One candidate at a time, the volume per atom of 12 crystals that contain silicon is calculated with PBE in the unnamed code until one lies within 0.400 Å³ of 14.525 Å³.

Each candidate's mean atomic mass, known beforehand, appears in the table below.

```json
[
  {"candidate": "ZrHfSi2O8", "structure": "Pm", "mean atomic mass (u)": 38},
  {"candidate": "GdScSi2", "structure": "Amm2", "mean atomic mass (u)": 65},
  {"candidate": "Zn2Cd2SiGeS8", "structure": "C2/m", "mean atomic mass (u)": 51},
  {"candidate": "ZrSiO4", "structure": "I4_1/amd", "mean atomic mass (u)": 31},
  {"candidate": "Ti3Co2NiSiGe2", "structure": "Pm", "mean atomic mass (u)": 55},
  {"candidate": "Pt2SiGe", "structure": "P4/mmm", "mean atomic mass (u)": 123},
  {"candidate": "SiSn3O8", "structure": "Pmmm", "mean atomic mass (u)": 43},
  {"candidate": "Si3SnO8", "structure": "P2/m", "mean atomic mass (u)": 28},
  {"candidate": "Ti2CoSi", "structure": "F-43m", "mean atomic mass (u)": 46},
  {"candidate": "SiGe", "structure": "Cm", "mean atomic mass (u)": 50},
  {"candidate": "PdPtSi2", "structure": "P4/mmm", "mean atomic mass (u)": 89},
  {"candidate": "SiGe5Sn2", "structure": "Cm", "mean atomic mass (u)": 79}
]
```

For crystals that contain silicon, earlier results point to a link: a higher mean atomic mass usually comes with a larger volume per atom. The search uses this as a guide.

Starting with Pt2SiGe, the calculation gives 15.418 Å³. Since the result is above the target, the next candidate has a lower mean atomic mass. The choice is PdPtSi2 (89 u), which gives 14.519 Å³. With 14.519 Å³, PdPtSi2 meets the target of 14.525 Å³, after two runs.